### Looking for the biaxial strain in the (0001) plane that gives La2O3 (P6/mmm) the wanted in-plane stress

Looking for the biaxial strain in the (0001) plane that puts the in-plane stress of La2O3 (P6/mmm) at −1.64 GPa to within 0.30 GPa, using MACE-MPA-0 calculations in MACE. The available settings are limited to -2, -1, +1 and +2 %, and the answer must be sought among these.

First run at +2 %: 3.22 GPa.

The value so far is too high. Since more stretching needs more tensile stress, the next run uses +1 %, which gives 1.64 GPa.

Drawing a straight line through the last two points puts the target near −1.1 %. So next is −1 %: −1.70 GPa.

This falls within the tolerance of the target, and the search ends after three runs.

To keep track, the runs just described are listed here in the order they were made.

```
strain (%),in-plane stress (GPa)
2,3.22
1,1.64
-1,-1.70
```